Among 14 crystals of space group Cm, which one reaches a band gap of 0.876 eV, within 0.100 eV? We calculate the band gap with mBJ in VASP, candidate by candidate. The atomic positions and cells had already been relaxed with r2SCAN.

The mean atomic mass is available for all candidates:

| candidate | mean atomic mass (u) |
|---|---|
| NaLiY2Se4 | 65.45 |
| In2SiGeO7 | 40.21 |
| Al3GaIn2Sb6 | 92.57 |
| Sc2AlGaSe6 | 66.04 |
| Al3SbAsP | 51.43 |
| Al5InN6 | 27.81 |
| Ge2Sb2Se5 | 87.07 |
| Ge2Sb2Te5 | 114.09 |
| SiGe2Sn | 73.01 |
| TaNb3N4O4 | 48.31 |
| ScAl2B5N8 | 16.56 |
| NbVO5 | 31.98 |
| Sc2AlGaS6 | 37.90 |
| Ge2Sb2S5 | 61.01 |

For crystals of space group Cm, mean atomic mass and band gap tend to move in opposite directions. A higher mean atomic mass mostly means a smaller band gap. This trend steers the search.

We start with NbVO5. The result is 2.595 eV. The last result is too high. So the next candidate has a higher mean atomic mass: NaLiY2Se4, at 65.45 u. It gives 2.055 eV. The result is too high. Ge2Sb2Se5 has a higher mean atomic mass, namely 87.07 u. It comes out at 0.162 eV. The linear estimate from the last two results is a mean atomic mass of about 78.92 u. Among the remaining candidates, SiGe2Sn is nearest, with 73.01 u. The result is 0.578 eV. We are below the target. We pick a crystal with a lower mean atomic mass. That is Sc2AlGaSe6, with 66.04 u, and it gives 0.854 eV. This is the crystal we were looking for. Its result matches the target, 0.876 eV.